Which strain along [0001] under uniaxial stress gives ScAl2BiO6 (R3) the minimum direct gap I wanted

I wanted to find the strain along [0001] under uniaxial stress at which ScAl2BiO6 (R3) has a minimum direct gap of 4.108 eV, give or take 0.010 eV, and used mBJ in VASP to get there. For the structures I used PBE relaxations done in advance, with a different method from the one used here. The only settings I can do runs at are -1.6, -0.8, 0, +0.8 and +1.6 %.

At 0 % the first calculation gives 4.000 eV. The value is below the target, and with a single point I can't tell the direction, so I tried +1.6 % next, which gives 4.107 eV. That is within the tolerance, so I stopped there.